Here the search runs over 9 iodine-doped crystals that contain selenium. The aim is a substitution energy of 1.233 eV, within 0.050 eV, and each candidate is calculated separately with PET-OMAD-S in UPET 0.3.1.

The following table gives, for each candidate, the change in volume per atom obtained in earlier calculations.

```json
[
  {"candidate": "Bi2Sb2Te3Se3", "crystal structure": "C2/m", "defect": "I-doped, cell of 30 atoms", "change in volume (%)": 2.286},
  {"candidate": "Cd2SeS", "crystal structure": "P4/mmm", "defect": "I-doped, cell of 32 atoms", "change in volume (%)": 2.642},
  {"candidate": "BaScCuSe3", "crystal structure": "Cmcm", "defect": "I-doped, cell of 36 atoms", "change in volume (%)": 2.120},
  {"candidate": "TiSe", "crystal structure": "NiAs type", "defect": "I-doped, cell of 36 atoms", "change in volume (%)": 1.506},
  {"candidate": "PdSe2", "crystal structure": "Pa-3", "defect": "I-doped, cell of 24 atoms", "change in volume (%)": 1.814},
  {"candidate": "Li2Mg3As2Se", "crystal structure": "P4/mmm", "defect": "I-doped, cell of 32 atoms", "change in volume (%)": 1.879},
  {"candidate": "Cu3Se2", "crystal structure": "Cmm2", "defect": "I-doped, cell of 30 atoms", "change in volume (%)": 2.463},
  {"candidate": "Sc2SeO2", "crystal structure": "I4/mmm", "defect": "I-doped, cell of 25 atoms", "change in volume (%)": 2.652},
  {"candidate": "Zn2Cd4Se3S3", "crystal structure": "P3m1", "defect": "I-doped, cell of 36 atoms", "change in volume (%)": 2.635}
]
```

Within iodine-doped crystals that contain selenium, earlier results show a larger change in volume per atom mostly paired with a lower substitution energy, and this is what guides the choice here.

1. For I-doped Cd2SeS, the first candidate, the calculation gives a substitution energy of 0.104 eV.
2. Too low. Following the rule of thumb, we choose I-doped Li2Mg3As2Se, whose change in volume per atom of 1.879 % is smaller, and find 1.246 eV.

Since the result is within the tolerance, the search has found its crystal.